### Finding the pressure that gives ZrGeO4 (I4_1/a) a chosen Grüneisen parameter

For ZrGeO4 (I4_1/a), we look for the pressure that gives a Grüneisen parameter of 0.827, to within 0.010. Each run is a PET-OMAD-S calculation in UPET 0.3.1. Only the settings 0, 5, 10 and 15 GPa are open to calculation, and no values in between can be tried.

At 0 GPa, the starting point, the result is 1.099. An extreme setting was used first, and it produced a value above what we want. The search can only go one way from there. The next run, with 5 GPa, gives 1.012.

A linear estimate from the last two runs puts the target near 15.6 GPa. The nearest setting we can use is 15 GPa, and it gives 0.833. This is within the tolerance, and the search ends here after three runs.